Target: mean nearest-neighbour distance of TaNbN2 (Pmmn) equal to 2.192 Å ± 0.001 Å, varying the pressure. Method: PBE, run in VASP. Runs can be performed at 0, 2.5, 5 and 10 GPa, and at no other setting.

The search begins at 0 GPa, where the value obtained is 2.197 Å. It is known that pressure usually brings the atoms closer together. With the present value too high, the next run uses 5 GPa and gives 2.188 Å.

The linear estimate based on the last two runs is 2.8 GPa. At 2.5 GPa, the nearest setting available, the result is 2.192 Å. The deviation from 2.192 Å is within the tolerance. The search is complete after three runs.

The runs are summarized in the following table, in chronological order.

```
pressure (GPa)  mean nearest-neighbour distance (Å)
0                                             2.197
5                                             2.188
2.5                                           2.192
```